# Locating a target band gap among crystals that contain arsenic

The question here is which of 11 crystals that contain arsenic has a band gap of 4.5 eV, within 0.1 eV. The band gap is calculated with PBE0@PBE in GPAW, one candidate at a time. The geometries used here come from an earlier relaxation with PBE. For each candidate, the mean atomic mass is known in advance, as listed here.

```json
[
  {"candidate": "GaB3As4 (P-43m)", "mean atomic mass (u)": 50.2},
  {"candidate": "Li2Pd4BiAsO8 (P4mm)", "mean atomic mass (u)": 53.2},
  {"candidate": "In2AsPO8 (C2)", "mean atomic mass (u)": 38.6},
  {"candidate": "Al4Bi3AsO12 (R3m)", "mean atomic mass (u)": 50.1},
  {"candidate": "AlGa2InAs2P2 (Pm)", "mean atomic mass (u)": 61.6},
  {"candidate": "Al4Ga4As5PN2 (Cm)", "mean atomic mass (u)": 51.3},
  {"candidate": "Ga3InAsP3 (Amm2)", "mean atomic mass (u)": 61.5},
  {"candidate": "Al2Ga3As4P (Cm)", "mean atomic mass (u)": 59.4},
  {"candidate": "Al5GaAs3P3 (Cm)", "mean atomic mass (u)": 43.5},
  {"candidate": "Al4SbAsP2 (Pmm2)", "mean atomic mass (u)": 45.8},
  {"candidate": "Al3SbAs2O12 (C2)", "mean atomic mass (u)": 30.3}
]
```

Earlier results for crystals that contain arsenic show that those with a higher mean atomic mass mostly have a smaller band gap. This guides the choice of the next candidate.

We begin with AlGa2InAs2P2, which gives 2.0 eV. The value lies below the target, so the next candidate should have a lower mean atomic mass. We choose Al4SbAsP2 (45.8 u) and obtain 1.8 eV. Against expectation, Al4SbAsP2 moved away from the target, a reminder that the mean atomic mass is only a rough guide. Since the result is too low, we move to Al3SbAs2O12, whose mean atomic mass of 30.3 u is lower. Its result is 5.8 eV. A straight line through the last two results puts the target at a mean atomic mass of about 35.3 u. Of the remaining candidates, In2AsPO8 comes nearest with 38.6 u, and it gives 4.6 eV. This is the crystal we wanted, and the search ended after four runs.